This section seeks the pressure at which InBr (Cmcm) attains a lattice parameter a of 4.403 Å, to within 0.010 Å, using r2SCAN as implemented in GPAW 26.7.0. Calculations are available only at 0, 1.5, 3 and 4.5 GPa, so the answer can be given only in terms of these settings.

A first calculation at 4.5 GPa gives a value of 4.328 Å. The value obtained so far is too low, and since pressure usually shortens the lattice parameters, the next run was placed at 1.5 GPa, which gave 4.478 Å. From a straight line through the last two results, the target should be reached at about 3.0 GPa, and the run at the nearest available setting, 3 GPa, yields 4.402 Å. The result is thus within the tolerance, which concludes the search after three runs.

The runs described above are collected in the table below, in the order in which they were carried out.

```
pressure (GPa)	a (Å)
4.5	4.328
1.5	4.478
3	4.402
```